This entry searches 12 crystals of space group P3m1 that contain tellurium for one with a formation energy of -0.2894 eV/atom, allowing 0.0100 eV/atom. I calculate candidates in turn with r2SCAN, using GPAW. The mean atomic mass of each candidate is already known and is listed below.

```
candidate     mean atomic mass (u)
Mg3Cd3Te5Se                  93.93
ZnPb2Te2Se                  135.66
In5Tl3Te4                   141.47
Zn2Hg2TeSe2S                106.19
Zn2HgTe3                    119.02
Cd3TeSe2                    103.80
Zn5SnTe6                    100.93
Zn3Cd3Te5Se                 104.20
SnPb5TeSe5                  139.76
CdHgTeS                     118.16
Mn4Hg2TeSe5                  95.28
Cd8TeSe3S4                   87.00
```

For crystals of space group P3m1 that contain tellurium, those whose mean atomic mass is higher have mostly had a formation energy that is higher as well, according to earlier results. That guides which candidate comes next.

First candidate: Mn4Hg2TeSe5, with a formation energy of -0.6274 eV/atom. Since the value is too low, a higher mean atomic mass is needed. ZnPb2Te2Se has 135.66 u and gives -0.4475 eV/atom. Too low, so I pick In5Tl3Te4, whose mean atomic mass is higher at 141.47 u. Its result is -0.2931 eV/atom. This is the crystal that was looked for, so the search ends here.